Matching a target formation energy within crystals of space group R3m that contain phosphorus

The question is which of 10 crystals of space group R3m that contain phosphorus has a formation energy of -0.260 eV/atom, within 0.020 eV/atom. The formation energy is calculated with PBE in the unnamed plane-wave code, one candidate at a time. Known mean atomic masses of the candidates:

| candidate | mean atomic mass (u) |
|---|---|
| Ga5As2P3 | 59 |
| Al4SbAsP2 | 46 |
| GaIn4P5 | 68 |
| In5As2P3 | 82 |
| Ga7As6P | 69 |
| V2MnCoP2 | 46 |
| InTlP2 | 95 |
| Al7As6P | 48 |
| In2PN | 69 |
| In7As6P | 92 |

For crystals of space group R3m that contain phosphorus, earlier results link the mean atomic mass to the formation energy. A higher mean atomic mass mostly means a higher formation energy. Candidates are chosen accordingly.

The first candidate is In5As2P3. Its formation energy comes out as -0.234 eV/atom. The last result is too high. A crystal with a lower mean atomic mass is next. This is In2PN, with a mean atomic mass of 69 u. It gives 0.114 eV/atom. The step to In2PN went the wrong way. The mean atomic mass is therefore not the only factor. Since the value is too high, Al4SbAsP2 follows. Its mean atomic mass of 46 u is lower. The calculation gives -0.426 eV/atom. Linear estimate: mean atomic mass of about 53 u. Nearest remaining candidate: Al7As6P, at 48 u. Result: -0.507 eV/atom. The rule of thumb fails for Al7As6P. Its result lies further from the target. Other factors besides the mean atomic mass matter. Since the value is too low, GaIn4P5 follows. Its mean atomic mass of 68 u is higher. The calculation gives -0.258 eV/atom. This is the crystal looked for. The search concludes.